At which biaxial strain in the (0001) plane does the net spin moment per atom of Li2Fe3TeO8 (P6_3mc) reach 0.95 μB, within 0.01 μB? This was determined with PBEsol calculations in GPAW 26.7.0. Prior to computing the properties, each structure was relaxed with PBE. At 0, +1.5, +3 and +4.5 %, and at no other setting, runs could be performed.

At +3 %, the initial value is 0.98 μB.

With the result too high and no direction yet known, a second calculation at +1.5 % gives 0.95 μB.

That is close enough to 0.95 μB, and the search concludes after two runs.